At which share of Te replaced by S does the volume per atom of Ba2GeTe2Se2 (P2_1/m) reach 33.0 Å³, within 0.2 Å³? Calculations with PBEsol in SIESTA 5.4.2 answer this. Calculations can be done at 0, 25, 50, 75 and 100 % and at no other setting.

The first run, at 75 %, gives 29.9 Å³. The result falls short of the target, and a single run gives no direction. A second run at 100 % yields 28.5 Å³. A straight line through the last two runs reaches the target at about 20 %. The nearest setting available is 25 %, which gives 32.2 Å³. A straight line through the two latest results crosses the target near 9 %. The closest available setting is 0 %, and it yields 33.1 Å³. This is within the tolerance, and the search ends.

All runs described in this section are collected in the following table in the order they were carried out.

| share replaced (%) | volume per atom (Å³) |
|---|---|
| 75 | 29.9 |
| 100 | 28.5 |
| 25 | 32.2 |
| 0 | 33.1 |